Search over biaxial strain in the (0001) plane for a set mean nearest-neighbour distance of Ti3Co3SiGe2 (P-6)

The question is which biaxial strain in the (0001) plane brings the mean nearest-neighbour distance of Ti3Co3SiGe2 (P-6) to 2.4058 Å, within 0.0010 Å. Calculations with PBEsol in VASP 6.6.1 answer it. Runs are possible only at -1, 0, +1 and +2 %.

The search starts at 0 %. The result is 2.3966 Å. The value so far is too low. It is known that stretching a crystal usually moves its atoms apart. This points to +1 %. The run there gave 2.4063 Å.

The result lies within the tolerance. No further runs are needed. An interpolation between the runs places an exact 2.4058 Å at about +0.95 %.